The question addressed here is which pressure brings the minimum direct gap of BN (P-6m2) to 4.41 eV, to within 0.01 eV, and it is answered by a series of rev-vdW-DF2 calculations with VASP. Only the settings 0, 1.5, 3 and 6 GPa are admissible in the runs, which means that the search proceeds over these values alone.

A first calculation at 6 GPa gives a value of 4.23 eV.

The extreme setting used in the first run produced a value that was too low, which leaves only one side of the range open. The run with 1.5 GPa follows and gives 4.35 eV.

From a straight line through the last two points, the target should lie at about -0.8 GPa. The closest setting that can be used is 0 GPa, which yields 4.41 eV.

The target of 4.41 eV is thus met within the tolerance, which concludes the search.